Adjusting share of O replaced by P to reach a chosen lattice parameter a in BeO (wurtzite)

Goal for BeO (wurtzite): find the share of O replaced by P that gives a lattice parameter a of 2.7247 Å, to within 0.0020 Å. Runs are done in VASP 6.6.1 at the r2SCAN-L level. Calculations are limited to 0, 2.78, 4.17 and 6.25 %.

At 2.78 % the result is 2.7206 Å. Too low so far, and one run does not show which way to go. A second run at 0 % gives 2.6959 Å.

That step made things worse, so the search turns round to 6.25 %. Result: 2.7445 Å. Drawing a straight line through the two latest results points to roughly 3.7 %. At 4.17 %, the nearest setting, the value is 2.7322 Å. Neither 2.78 % nor 4.17 % comes within the tolerance, though 2.7247 Å lies between their results and no setting lies between them. Nearest: 2.78 %, with 2.7206 Å. Drawing a straight line between the results gives about 3.3 %.